The question here is which of 14 antimony-doped crystals has a change in volume per atom of 2.59 %, within 0.10 %. The change in volume per atom is calculated one candidate at a time with PBEsol in VASP. For each candidate, the distance to the site's neighbours has been calculated before, and the values are given in the table below.

```
candidate,crystal structure,defect,mean distance to neighbours (Å)
Hf2Sn2TeS7,Cm,"Sb-doped, cell of 24 atoms",2.6102
ScAuSn,half-Heusler,"Sb-doped, cell of 24 atoms",2.8089
ZrTi2Pb3O9,Pmm2,"Sb-doped, cell of 30 atoms",2.5458
MnGeO3,R-3,"Sb-doped, cell of 40 atoms",2.1275
SrCaTi2O6,I-42m,"Sb-doped, cell of 40 atoms",1.9713
VMoN2,P-6m2,"Sb-doped, cell of 32 atoms",2.3383
ZnHgSe2,P3m1,"Sb-doped, cell of 32 atoms",2.6529
Sn,P6_3/mmc,"Sb-doped, cell of 36 atoms",2.8864
Al4AsP3,R3m,"Sb-doped, cell of 32 atoms",2.5652
Nb3CN2,P-6m2,"Sb-doped, cell of 24 atoms",2.3790
ZnSe,wurtzite,"Sb-doped, +0.75% biaxial strain in the (0001) plane, cell of 36 atoms",2.5613
CoNi3Si2,Pmc2_1,"Sb-doped, cell of 24 atoms",2.5053
Ru,hcp,"Sb-doped, cell of 36 atoms",2.7353
ZnHgTeS,Pmm2,"Sb-doped, cell of 32 atoms",2.6373
```

For antimony-doped crystals, previous calculations suggest that a larger distance to the site's neighbours usually goes together with a smaller value of the change in volume per atom. The search made use of this trend.

The first calculation is for Sb-doped ScAuSn and gives 0.23 %.

This is too low, so the next candidate has a smaller distance to the site's neighbours: Sb-doped VMoN2, with 2.3383 Å. It gives 2.61 %.

With this value inside the tolerance, this crystal is the one that was looked for.